At which biaxial strain in the (001) plane does the volume per atom of TiAlNi4 (F-43m) reach 11.947 Å³, within 0.010 Å³? I answer this with r2SCAN calculations in VASP. Available settings: -2.4, -1.6, -0.8 and 0 %. Calculations at other settings are not possible.

My first run is at -0.8 %. It gives 11.857 Å³.

My current result is too low, and stretching a crystal usually gives it more volume. I therefore chose 0 % and obtained 11.944 Å³. This meets the target within the tolerance, which ends the search after two runs.